This section asks which pressure gives Nb6PbS16 (Amm2) a lattice parameter a of 4.66 Å, within 0.01 Å, and answers it with HSE06 calculations in the unnamed plane-wave code. Calculations can be done at 0, 1, 2 and 4 GPa and at no other setting.

A first calculation at 4 GPa yields 4.61 Å. It is known that pressure usually shortens the lattice parameters. With the current value too low, the search continues at 1 GPa, which yields 4.68 Å. By a linear estimate from the last two runs, the target lies at about 1.9 GPa. The next run is at 2 GPa, the nearest available setting, and gives 4.65 Å. This agrees with 4.66 Å to within the tolerance, and the search is complete.